Which of the single layers has the wanted electron affinity

The goal is to find, among 10 single layers, a crystal whose electron affinity is 3.316 eV to within 0.060 eV. The electron affinity was computed with PBEsol in GPAW 26.7.0, candidate by candidate. Before these calculations, the structures had been relaxed with rev-vdW-DF2, which is another method.

From earlier calculations we already know the band gap of every candidate:

```
candidate,band gap (eV)
NiI2,0.2
MoS2,1.7
GeBiSbTe4,0.9
WS2,1.9
CrGaS2Br2,0.4
WTe2,1.1
SnBiSbTe4,0.7
MoCl3,0.4
SnPbO2,2.5
CrBr3,1.5
```

Looking at earlier results for single layers, those with a larger band gap tend to have a smaller electron affinity. I used that to pick candidates. First up: CrBr3, with an electron affinity of 4.705 eV. That's too high, so next is a crystal with a larger band gap: WS2, at 1.9 eV. It gives 3.864 eV. Since the result is above the target, I picked a crystal with a larger band gap, SnPbO2 with 2.5 eV, and got 2.022 eV. After three runs, I have to report that the search came up empty. The results and the search rule both point to a band gap somewhere between 1.9 eV and 2.5 eV, and there's no untried candidate in that interval. WS2's value of 3.864 eV was the nearest we got.